Locating a crystal with a chosen bulk modulus among crystals of space group P6_3/mmc

Our target is a bulk modulus of 148 GPa, within 9 GPa, among 13 crystals of space group P6_3/mmc. Candidates are calculated one at a time with SevenNet-l3i5 in SevenNet. Earlier calculations give the volume per atom for every candidate, as summarised in the following table.

| candidate | volume per atom (Å³) |
|---|---|
| CoPtSi | 12.6 |
| SrLiAl | 28.3 |
| MnAlNi | 12.3 |
| HgBiO2 | 20.3 |
| CdNi2Si | 14.0 |
| Mo3SiC2 | 12.1 |
| NiPdGe | 13.6 |
| TiMnN2 | 8.9 |
| NiPtSi | 12.8 |
| KCuAs | 25.3 |
| NaLiS2 | 19.5 |
| Ga2Cd4O7 | 14.3 |
| GaBiO3 | 13.9 |

Earlier results for crystals of space group P6_3/mmc show that those with a larger volume per atom mostly have a lower bulk modulus, and we use this to guide the choice among them.

1. First in line is Ga2Cd4O7. Its bulk modulus is 122 GPa.
2. The result falls short of the target, which points to a smaller volume per atom. We therefore take CoPtSi (12.6 Å³) and obtain 273 GPa.
3. A linear estimate from the two latest results points to a volume per atom around 14.0 Å³, and CdNi2Si (14.0 Å³) is the nearest candidate still left. It gives 114 GPa.
4. Following a straight line through the previous two results, the target lies at a volume per atom of about 13.7 Å³. We therefore take NiPdGe, whose volume per atom of 13.6 Å³ is closest among the rest, and obtain 158 GPa.
5. To bring the result down, we pick a crystal with a larger volume per atom, namely GaBiO3 (13.9 Å³), and obtain 149 GPa.

The result falls within the tolerance, so this is the crystal the search was after.